### Locating the pressure at which HfB2 (P6/mmm) reaches a target elastic constant C11

For HfB2 (P6/mmm), we vary the pressure until the elastic constant C11 matches 601.9 GPa within 3.0 GPa. All runs use PET-OMAD-S in UPET. The available settings are limited to 0, 2.5, 5 and 10 GPa.

The first run, at 5 GPa, gives 562.3 GPa. This is too low, and a single run does not show which way to go, so we add a run at 10 GPa. It gives 602.4 GPa. This lies within the tolerance of the target, and the search ends here.